**Finding the biaxial strain in the (0001) plane that gives Nb2SeO3 (P3m1) a desired mean nearest-neighbour distance**

At which biaxial strain in the (0001) plane does the mean nearest-neighbour distance of Nb2SeO3 (P3m1) come to 2.1999 Å, within a tolerance of 0.0020 Å? To answer this, a series of PBE+D3(BJ) calculations was run in VASP. Calculations are available only at -3, -1.5, 0, +1.5 and +3 %, so the answer can be given only in terms of these settings.

The first run, at 0 %, gives 2.1717 Å.

The value obtained so far is too low, and since stretching a crystal usually moves its atoms apart, the next run was placed at +1.5 %, which gave 2.1855 Å.

The last two runs, joined by a straight line, suggest that the target lies at about +3.1 %. The next run therefore uses +3 %, the nearest setting available, and gives 2.2002 Å.

Since this agrees with the target of 2.1999 Å within the tolerance, no further runs are needed.